Using SevenNet with SevenNet-l3i5, the Young's modulus is calculated for one of 11 crystals of space group I4/m after another, until one comes within 6 GPa of 285 GPa. The volume per atom of each candidate comes from earlier calculations and is collected in the following table.

| candidate | volume per atom (Å³) |
|---|---|
| Pd4W | 15.2 |
| HfNbPb2O6 | 14.0 |
| Mg5TeS4 | 19.5 |
| Zr4CrN5 | 11.7 |
| Zr5Se4 | 22.8 |
| CrNi4 | 10.9 |
| Ta4VN5 | 10.5 |
| Nb4VN5 | 10.6 |
| CdSn4Se5 | 26.9 |
| Ti4CrN5 | 9.5 |
| Ru4W | 14.4 |

Among crystals of space group I4/m, a larger volume per atom has mostly gone with a lower Young's modulus in earlier results. That is a useful guide for picking the next candidate.

Starting with Mg5TeS4, the calculation gives 94 GPa.

The value falls short, so the search turns to Ti4CrN5, whose volume per atom is smaller at 9.5 Å³. Its result is 289 GPa.

The result falls within the tolerance, so this crystal is the answer and no more candidates need checking.